Mn3Pt (P-4m2): finding the biaxial strain in the (100) plane that gives a target density of states near the Fermi level

This study searches for the biaxial strain in the (100) plane that brings the density of states near the Fermi level of Mn3Pt (P-4m2) to 1.05 states/eV per atom, to within 0.01 states/eV per atom, using PBEsol calculations in VASP 6.6.1. Only the settings 0, +1.5, +3 and +4.5 % were available for the runs.

We start at 0 %, where the calculation yields 1.08 states/eV per atom. The opening run sat at one end of the available settings, and the value it produced was too high. The remaining candidates all lie on one side, so +1.5 % comes next. Its result is 1.05 states/eV per atom. The value is close enough to the target, and the search ends after two runs.